**Choosing from crystals with the Heusler structure by lattice parameter a**

I looked for a crystal among 10 crystals with the Heusler structure with a lattice parameter a of 7.3596 Å within 0.0600 Å, calculating one candidate at a time with PBE in VASP. Each candidate's mean atomic mass is known beforehand and listed here.

```
candidate  mean atomic mass (u)
Li2DyIn                      73
Li2LaSn                      68
LiGa2Pd                      63
AlNi2Ge                      54
Y2ZnHg                      111
Al2CoCu                      44
ScZn2Au                      93
MnTlNi2                      94
AgAuPb2                     180
Sc2PdPt                      98
```

Earlier results for crystals with the Heusler structure point to a rule that holds for most of them: a higher mean atomic mass goes with a larger lattice parameter a. The candidates were picked on that basis.

I started with Li2DyIn. Its lattice parameter a comes out as 6.9723 Å.

The value is too low, so a higher mean atomic mass is needed. Sc2PdPt, at 98 u, gives 6.6151 Å.

Contrary to expectation from mean atomic mass, the result for Sc2PdPt lies further from the target. The search continues with another candidate. Since the value is too low, the next choice is AgAuPb2, whose mean atomic mass is higher at 180 u. The result is 7.3199 Å.

This is the crystal in question. The search is finished after three runs.